For Al6CuPt (P4/mmm), the mean nearest-neighbour distance is to be brought to 2.6454 Å, within 0.0030 Å, by choosing the pressure. Calculations with PBEsol in VASP at different settings settle the question. Here the available settings are 0, 3, 6 and 12 GPa, and results exist for no others.

A first calculation at 0 GPa yields 2.6705 Å. We know that pressure usually brings the atoms closer together. With the value so far too high, this tells us to continue with 3 GPa, and that run yields 2.6544 Å.

Drawing a straight line through the last two results, we expect the target near 4.7 GPa. We therefore run at 6 GPa, the closest available setting, and obtain 2.6399 Å. Although 2.6454 Å falls between the results for the neighbouring settings 3 GPa and 6 GPa, neither of them comes within the tolerance, so the search ends without a match. Of the two, 6 GPa comes closest with 2.6399 Å, and interpolating linearly between them puts the target near 4.9 GPa.

The table below lists every run described above, in the order in which it was carried out.

```
pressure (GPa)  mean nearest-neighbour distance (Å)
0                                            2.6705
3                                            2.6544
6                                            2.6399
```